**Crystals of two elements: search by band gap**

Target: a band gap of 1.3 eV ± 0.2 eV, among 12 crystals of two elements. Each band gap is calculated individually with PBEsol+SOC in the unnamed code. For all candidates, the mean atomic mass is known in advance:

```json
[
  {"candidate": "MgSe", "structure": "rock salt", "mean atomic mass (u)": 51.6},
  {"candidate": "Ir2P", "structure": "antifluorite", "mean atomic mass (u)": 138.5},
  {"candidate": "GaAs", "structure": "wurtzite", "mean atomic mass (u)": 72.3},
  {"candidate": "BaS3", "structure": "P-42_1m", "mean atomic mass (u)": 58.4},
  {"candidate": "CdS", "structure": "zinc blende", "mean atomic mass (u)": 72.2},
  {"candidate": "Ta3N5", "structure": "Cmcm", "mean atomic mass (u)": 76.6},
  {"candidate": "GaSb", "structure": "zinc blende", "mean atomic mass (u)": 95.7},
  {"candidate": "NiSb", "structure": "NiAs type", "mean atomic mass (u)": 90.2},
  {"candidate": "LiI", "structure": "rock salt", "mean atomic mass (u)": 66.9},
  {"candidate": "AlSb", "structure": "zinc blende", "mean atomic mass (u)": 74.4},
  {"candidate": "SrF2", "structure": "fluorite", "mean atomic mass (u)": 41.9},
  {"candidate": "TlF", "structure": "Pbcm", "mean atomic mass (u)": 111.7}
]
```

Previous results for crystals of two elements show mean atomic mass and band gap moving in opposite directions in most cases, with a higher mean atomic mass usually paired with a smaller band gap. This guides the selection.

1. Starting with GaSb, we obtain a band gap of 0.0 eV.
2. The result is below the target. We move to a lower mean atomic mass and try Ta3N5 (76.6 u), which gives 1.1 eV.

It is the crystal that was looked for, found after two runs.